Selecting among films with (11-20) faces by their electron affinities

I ask which of 10 films with (11-20) faces has an electron affinity of 4.04 eV, within 0.10 eV, and calculate the electron affinity one candidate at a time with HSE06@PBE in GPAW. Before these calculations, I relaxed the crystal structures with a different method, PBE. For each candidate, earlier calculations provide the band gap, which I list below.

```
candidate        crystal structure                    film  band gap (eV)
Ga2SbP(11-20)                    –  8 Å, Sb at the surface           1.83
Li3LaSeC(11-20)               P3m1                  10.1 Å           1.56
LiYNCl(11-20)                  R3m                   3.5 Å           2.81
KYF4(11-20)                      –   8 Å, K at the surface           8.45
CsKBr2(11-20)                 R-3m                   9.9 Å           4.88
MgSiN2(11-20)                  R3m                   4.6 Å           2.51
GaBAs2(11-20)                  R3m                  11.2 Å           0.95
YAlO3(11-20)                     –  11 Å, O at the surface           5.62
Ga2S3(11-20)                  R-3c                   6.2 Å           2.14
SiGe3(11-20)                   R3m         6.0 Å, H-capped           2.01
```

I guide the selection by a trend seen in earlier results for films with (11-20) faces: a larger band gap mostly comes with a smaller electron affinity.

The first candidate is KYF4(11-20), for which I obtain 0.98 eV.

Since the value is too low, the next candidate should have a smaller band gap. I take MgSiN2(11-20) (2.51 eV), which yields 3.45 eV.

A straight line through the last two results puts the target at a band gap of about 1.09 eV. Of the remaining candidates, GaBAs2(11-20) (0.95 eV) comes closest and gives 4.08 eV.

This crystal matches the target of 4.04 eV within the tolerance, so it is the one I was looking for. The search took three runs.